# The band gap of crystals of space group P31m that contain sulfur: selecting a candidate with a desired value

The search covers 14 crystals of space group P31m that contain sulfur, of which one with a band gap of 0.848 eV, to within 0.040 eV, is required. Each candidate is calculated individually with PBE+D3(BJ) in VASP. For each candidate, the mean nearest-neighbour distance has been determined in earlier calculations. These values are collected below.

```json
[
  {"candidate": "Ga6In6Te5SeS6", "mean nearest-neighbour distance (Å)": 2.585},
  {"candidate": "Hf3Te2SeS3", "mean nearest-neighbour distance (Å)": 2.622},
  {"candidate": "Ga3In9TeSe9S2", "mean nearest-neighbour distance (Å)": 2.602},
  {"candidate": "GaIn3TeSe2S", "mean nearest-neighbour distance (Å)": 2.597},
  {"candidate": "Ga6In6TeSe5S6", "mean nearest-neighbour distance (Å)": 2.520},
  {"candidate": "Al4Te2SeS", "mean nearest-neighbour distance (Å)": 2.499},
  {"candidate": "Hf3TeSe2S3", "mean nearest-neighbour distance (Å)": 2.596},
  {"candidate": "Ga6In6TeSe9S2", "mean nearest-neighbour distance (Å)": 2.554},
  {"candidate": "Mg3Zn2CdSe3S3", "mean nearest-neighbour distance (Å)": 2.416},
  {"candidate": "Pt3Se5S", "mean nearest-neighbour distance (Å)": 2.476},
  {"candidate": "Al4TeSe2S", "mean nearest-neighbour distance (Å)": 2.431},
  {"candidate": "Hf6Te5SeS6", "mean nearest-neighbour distance (Å)": 2.657},
  {"candidate": "Ge2SnSe3S3", "mean nearest-neighbour distance (Å)": 2.509},
  {"candidate": "Ga3In9Te2Se9S", "mean nearest-neighbour distance (Å)": 2.618}
]
```

In earlier results for crystals of space group P31m that contain sulfur, the mean nearest-neighbour distance and the band gap mostly move in opposite directions, those with a larger mean nearest-neighbour distance having a smaller band gap. This serves as a guide to the choice.

Hf6Te5SeS6 is calculated first and gives 0.000 eV. To raise the result, the search moves to a smaller mean nearest-neighbour distance, selecting Ga6In6TeSe9S2 (2.554 Å). The value obtained is 0.537 eV. On a linear estimate, the target should be met at a mean nearest-neighbour distance near 2.494 Å. Al4Te2SeS, with a mean nearest-neighbour distance of 2.499 Å, is the nearest of the remaining crystals and gives 0.870 eV. Accordingly, this is the crystal that was looked for, and no further candidates need be examined.